The goal is to find the pressure at which the change in volume per atom for ZnHgTeS (P3m1) comes to -2.9 %, within 0.3 %. I ran Stillinger-Weber calculations in LAMMPS 22 Jul 2025 at several settings. We can only run at 1.5, 3, 4.5 and 6 GPa, which means the closest match among those is the best we can report.

The first setting tried is 3 GPa, which gives -3.6 %. That falls short of the target. To find the direction, the second run is at 4.5 GPa, giving -5.2 %. That went the wrong way, so the next setting is 1.5 GPa, on the opposite side. It comes out at -1.9 %. The target of -2.9 % falls between the results for 1.5 GPa and 3 GPa, two neighbouring settings, yet neither one is close enough. 3 GPa comes nearest at -3.6 %. Interpolating linearly between them puts the target at roughly 2.4 GPa.